Exercise: which of 10 crystals of the NiAs type has a shear modulus of 136.5 GPa, within 5.0 GPa? The shear modulus is calculated with SevenNet-0 in SevenNet, one candidate at a time.

Below, mean nearest-neighbour distance for each candidate, taken from earlier calculations.

| candidate | mean nearest-neighbour distance (Å) |
|---|---|
| TaC | 2.28 |
| PdTe | 2.82 |
| WN | 2.20 |
| FePd | 2.66 |
| NiTe | 2.65 |
| GaAs | 2.71 |
| NbN | 2.22 |
| LaAs | 3.11 |
| ScTe | 2.95 |
| RhTe | 2.75 |

For crystals of the NiAs type, earlier results show that those with a larger mean nearest-neighbour distance mostly have a lower shear modulus, so the choice follows mean nearest-neighbour distance.

1. Candidate 1 is FePd, which gives 47.3 GPa.
2. Too low, so the next pick has a smaller mean nearest-neighbour distance: WN, 2.20 Å, giving 131.8 GPa.

Its value matches 136.5 GPa within the tolerance, so this is the crystal looked for.